**Finding the biaxial strain in the (001) plane that gives Ca2Cu6P5 (I4/mmm) the in-plane stress we want**

The question here is simple: which biaxial strain in the (001) plane gives Ca2Cu6P5 (I4/mmm) an in-plane stress of -3.0 GPa, to within 0.3 GPa? We answer it step by step with PET-OMat-S calculations in UPET. We are limited to a fixed set of settings here, namely -2, -1, +1 and +2 %, so no other values can be chosen.

The first run, at +2 %, gives 2.6 GPa.

At the moment the value is too high. It helps to recall that more stretching needs more tensile stress. Following this, we choose -1 %, and the result is -1.4 GPa.

If we draw a straight line through the last two results, it meets the target at roughly -2.2 %. We therefore run at -2 %, the closest available setting, and get -2.9 GPa.

That falls within the tolerance, and the search is complete.